# Candidates among crystals that contain sodium for a set longitudinal speed of sound

The target is a longitudinal speed of sound of 6.083 km/s with a tolerance of 0.100 km/s, among 15 crystals that contain sodium. Calculations use PET-OMAD-S in UPET, one candidate at a time. The table lists the volume per atom of each candidate, taken from earlier calculations.

<table>
<tr><th>candidate</th><th>structure</th><th>volume per atom (Å³)</th></tr>
<tr><td>Na6CdBr8</td><td>Fm-3m</td><td>27.722</td></tr>
<tr><td>Na2S</td><td>antifluorite</td><td>22.962</td></tr>
<tr><td>NaLiSi2Ge2N6</td><td>Cm</td><td>11.066</td></tr>
<tr><td>BaNaSi4</td><td>P2/m</td><td>23.300</td></tr>
<tr><td>Rb2NaRhF6</td><td>Fm-3m</td><td>15.278</td></tr>
<tr><td>Na2TiWO6</td><td>R3</td><td>11.265</td></tr>
<tr><td>KNa3O2</td><td>Pn-3m</td><td>16.284</td></tr>
<tr><td>Na2O</td><td>antifluorite</td><td>14.174</td></tr>
<tr><td>NaMg2</td><td>Cmcm</td><td>25.397</td></tr>
<tr><td>Na2Ag4S3</td><td>C2/m</td><td>19.600</td></tr>
<tr><td>Na2ZrMoO6</td><td>R3</td><td>12.117</td></tr>
<tr><td>Na2Te</td><td>antifluorite</td><td>31.800</td></tr>
<tr><td>NaGaS2</td><td>I-42d</td><td>22.564</td></tr>
<tr><td>Na2Se</td><td>antifluorite</td><td>26.002</td></tr>
<tr><td>NaMg2AlTe4</td><td>I-42m</td><td>33.605</td></tr>
</table>

In earlier results on crystals that contain sodium, the longitudinal speed of sound was mostly lower for those with a larger volume per atom. This trend guides the choice.

1. The first candidate is BaNaSi4, with a longitudinal speed of sound of 5.351 km/s.
2. The result lies below the target. A crystal with a smaller volume per atom comes next, Na2Ag4S3 (19.600 Å³), and gives 3.248 km/s.
3. The rule of thumb fails for Na2Ag4S3, whose result is further from the target. Since the volume per atom does not tell the whole story, the search continues. To raise the value, the next choice has a smaller volume per atom: NaLiSi2Ge2N6, with 11.066 Å³, giving 8.305 km/s.
4. A straight line through the two latest results reaches the target at a volume per atom near 14.816 Å³. Rb2NaRhF6 has the closest volume per atom of the remaining crystals, 15.278 Å³, and yields 4.040 km/s.
5. A linear estimate from the last two results places the target near a volume per atom of 13.260 Å³. The closest candidate left is Na2O, at 14.174 Å³, which yields 6.061 km/s.

This crystal is the match, and the search concludes.